At which biaxial strain in the (0001) plane does the volume per atom of TiPBr (P3m1) reach 20.384 Å³, within 0.030 Å³? Calculations with PBE+D3(BJ) in GPAW can answer this. Runs were possible at a fixed set of settings only. These were -1.5, -1, -0.5 and 0 %.

We start at −0.5 %. The result is 20.577 Å³. The current value is too high. Here the physics helps, since stretching a crystal usually gives it more volume. The next setting is therefore −1.5 %. It gives 20.231 Å³. A linear estimate puts the target at roughly −1.06 %. We try −1 %, the nearest setting, and get 20.404 Å³. That meets the target of 20.384 Å³, so the search is over.